Among 10 films that contain gallium, we look for a band gap of 1.19 eV, within 0.05 eV, by computing one candidate at a time with PBE in GPAW 26.7.0. The following table collects the mean nearest-neighbour distance of each candidate as obtained in earlier calculations.

```
candidate       crystal structure                     film  mean nearest-neighbour distance (Å)
GaInSbAs(100)                Pmm2                    6.6 Å                                 2.64
Li3Ga2(0001)                 R-3m                    9.2 Å                                 2.62
Ga4TeSe5(010)                   –  12 Å, Te at the surface                                 2.42
GaAs(001)                    Pa-3                    7.1 Å                                 2.47
NaGaSe2(101)               I4/mcm                    7.4 Å                                 2.53
ZrGa3(100)                 I4/mmm                    5.9 Å                                 2.76
Ga3As2P(11-20)               P3m1                    7.9 Å                                 2.43
Ga5SbAs4(010)                  Cm                    6.2 Å                                 2.51
GaSn(10-10)             NiAs type                   11.5 Å                                 2.80
Al2Ga(001)                 I4/mmm                    5.9 Å                                 2.92
```

The choice of candidates follows a trend seen in earlier results for films that contain gallium. In these, a larger mean nearest-neighbour distance usually comes with a smaller band gap.

We start with Ga5SbAs4(010) and obtain a band gap of 0.31 eV. Since the result is too low, the next candidate has a smaller mean nearest-neighbour distance. Ga4TeSe5(010) (2.42 Å) gives 1.17 eV. This makes it the crystal sought, and the search stops here.